Using GPAW with rSCAN, the volume per atom is calculated for one of 12 crystals that contain strontium after another, until one comes within 0.800 Å³ of 18.054 Å³. For every candidate, the mean atomic mass is known in advance. Here it is:

\begin{tabular}{lr}
\hline
candidate & mean atomic mass (u) \\
\hline
SrSe (rock salt) & 83.30 \\
SrSiO3 (cubic perovskite) & 32.74 \\
Sr3PbO (Pm-3m) & 97.21 \\
SrTiAl2O6 (R32) & 28.54 \\
SrRhAs (P6\_3/mmc) & 88.48 \\
SrAg2S2 (P-3m1) & 73.50 \\
Sr2Au2AsP (P-6m2) & 112.51 \\
SrF2 (fluorite) & 41.87 \\
SrLi4TeC (R3m) & 36.43 \\
SrAl2B2Se7 (R32) & 59.67 \\
SrH2 (fluorite) & 29.88 \\
SrTe (rock salt) & 107.61 \\
\hline
\end{tabular}

The choice here is guided by earlier results for crystals that contain strontium, where a higher mean atomic mass has mostly come with a larger volume per atom.

Starting with Sr2Au2AsP, the calculation gives 24.125 Å³. To bring the value down, a crystal with a lower mean atomic mass is needed. SrSe, with a mean atomic mass of 83.30 u, gives 30.788 Å³. With SrSe, the result went the wrong way. The mean atomic mass alone does not decide the outcome, and the search carries on. To bring the value down, a crystal with a lower mean atomic mass is needed. SrLi4TeC, with a mean atomic mass of 36.43 u, gives 18.154 Å³. That matches 18.054 Å³ within the tolerance, so this crystal is the one sought, found after three runs.